### Worked example: which of the crystals of space group R3m has the wanted minimum optical phonon frequency

Problem: which of 9 crystals of space group R3m has a minimum optical phonon frequency of 126.44 cm⁻¹, within 4.00 cm⁻¹? We calculate the minimum optical phonon frequency one candidate at a time, with PET-OMAD-S in UPET 0.3.1.

The following table lists the mean atomic mass of each candidate, which is known beforehand.

```
candidate,mean atomic mass (u)
Cd2Pb3Te2S3,120
ZnCdAsI,95
Ga2In3Sb3As2,100
Al7SbAs5P,51
Ge4SeS7,49
SiSn2Pb5,163
AlIn4AsP4,69
Ti3VC2N2,31
TiTa2NbC4,69
```

Among crystals of space group R3m, a higher mean atomic mass mostly goes with a lower minimum optical phonon frequency. This is known from earlier results. It helps us choose the next candidate.

The first candidate is Ti3VC2N2. Its minimum optical phonon frequency comes out as 153.14 cm⁻¹. This is too high. So we choose a crystal with a higher mean atomic mass: Al7SbAs5P, with 51 u. It gives 35.97 cm⁻¹. The linear estimate gives a mean atomic mass of 36 u. The best match left is Ge4SeS7, at 49 u. The calculation gives 83.23 cm⁻¹. The results so far, together with the rule that guided the search, place the wanted crystal at a mean atomic mass between 31 u and 49 u. None of the untried candidates has a mean atomic mass in that range. The closest result was that of Ti3VC2N2, at 153.14 cm⁻¹. The search therefore ends here without a match.